The question here is at which isotropic strain the shortest interatomic distance of Pt (fcc) reaches 2.827 Å, within 0.003 Å. We'll answer it with r2SCAN calculations in the unnamed code. We can only run it at -5.98, -2.08, -0.53, 0, +1.23 and +1.49 %, so those are the settings to pick from.

The first run, at 0 %, gives 2.787 Å.

We know that stretching the lattice lengthens the bonds. With the current value too low, the sensible next step is +1.23 %, and that gives 2.822 Å.

If you draw a straight line through the last two points, it reaches the target near +1.41 %. So we go to +1.49 %, the closest available, and get 2.829 Å.

This result meets the target within the tolerance, and with three runs made, we're finished.